Which of 10 crystals of space group P6/mmm has a volume per atom of 17.3 Å³, within 1.0 Å³? The volume per atom is calculated with PBE in the unnamed code, one candidate at a time.

The mean atomic mass is already known for every candidate:

| candidate | mean atomic mass (u) |
|---|---|
| CdTe5 | 125 |
| LaLu2N3 | 88 |
| Sr2MgAl3 | 47 |
| Y3Mg2I2 | 81 |
| HfSi4 | 58 |
| Si2Ge3 | 55 |
| WB5 | 40 |
| ScNb2O3 | 46 |
| Ta2Ag | 157 |
| Lu3Pt2 | 183 |

The choice draws on earlier results for crystals of space group P6/mmm: there, a higher mean atomic mass usually comes with a larger volume per atom.

1. First calculated is Y3Mg2I2: 39.2 Å³.
2. Too high, so the search moves to a lower mean atomic mass and takes WB5 (40 u), which yields 8.1 Å³.
3. Linear estimate: a mean atomic mass of about 52 u. Nearest remaining candidate: Si2Ge3, at 55 u, giving 17.9 Å³.

This is the crystal the search was looking for.